We look for the strain along [001] under uniaxial stress at which the maximum zone-centre phonon frequency without LO shift of SrTiO3 (cubic perovskite) equals 537.88 cm⁻¹, allowing a tolerance of 1.00 cm⁻¹. The answer comes from calculations with PET-OMAD-S in UPET. The runs were limited to -1, 0, +1 and +2 %, and any answer has to be chosen from among these settings.

At +2 %, the starting point, the result is 519.18 cm⁻¹. Run one used an extreme setting and fell short of the target. With only one direction left to try, 0 % came next and gave 519.56 cm⁻¹.

Since the last step helped but fell short, we move further, to −1 %, where the value is 538.31 cm⁻¹. That result is close enough to the target of 537.88 cm⁻¹, and no further runs are needed.